The question is which of 12 crystals that contain scandium has an effective electron mass of 0.414 mₑ, within 0.010 mₑ. The effective electron mass is calculated with LAK in VASP, one candidate at a time. All calculations start from structures already relaxed with r2SCAN.

Earlier calculations give the minimum direct gap of every candidate, listed below.

| candidate | minimum direct gap (eV) |
|---|---|
| Mg3Sc2Al3InO12 (Cm) | 4.702 |
| ScTaSn2O6 (P4/mmm) | 2.160 |
| Sc2In2N3F3 (C2) | 2.546 |
| YScTaNbO8 (P2) | 4.499 |
| Sc2Ga2InN5 (R3m) | 2.816 |
| ScGe4Bi3Te10 (Pm) | 0.435 |
| Sc3AlInN5 (R3m) | 2.276 |
| K2ScAuCl6 (Fm-3m) | 2.915 |
| Sc4InN5 (R-3m) | 2.005 |
| Sc2In2As3F3 (C2) | 0.729 |
| Sc2CdO4 (spinel) | 3.584 |
| CsRb2ScF6 (I4/m) | 6.787 |

Going by earlier results for crystals that contain scandium, those with a larger minimum direct gap mostly have a larger effective electron mass. This guides which one to try. For K2ScAuCl6, the first candidate, the calculation gives 0.522 mₑ. Too high. Moving to a smaller minimum direct gap, the next candidate is Sc2In2N3F3 at 2.546 eV, giving 0.412 mₑ. This crystal matches 0.414 mₑ within tolerance, which ends the search.